Searching crystals of space group P4/mmm for a chosen density

Among 8 crystals of space group P4/mmm, one with a density of 7.14 g/cm³ within 0.10 g/cm³ is the goal. We compute the density candidate by candidate with PBE+U in the unnamed code.

Each candidate's mean atomic mass is known in advance, as the following table shows.

\begin{tabular}{lr}
\hline
candidate & mean atomic mass (u) \\
\hline
Nb3GeO8 & 40 \\
Sr2TiTaO6 & 50 \\
Sr2ZrTiO6 & 41 \\
HfTi2Pb3O9 & 69 \\
Hf3GeO8 & 61 \\
Sr2TiSnO6 & 44 \\
Sr2TiMoO6 & 42 \\
Ba2ZrHfO6 & 64 \\
\hline
\end{tabular}

For crystals of space group P4/mmm, earlier results link a higher mean atomic mass to a higher density in most cases, and the search relies on this link.

First in line is HfTi2Pb3O9, with a calculated density of 8.69 g/cm³.

To bring the result down, the next candidate is Ba2ZrHfO6, whose mean atomic mass of 64 u is lower. It gives 7.09 g/cm³.

With this result, the search has found the crystal it looks for.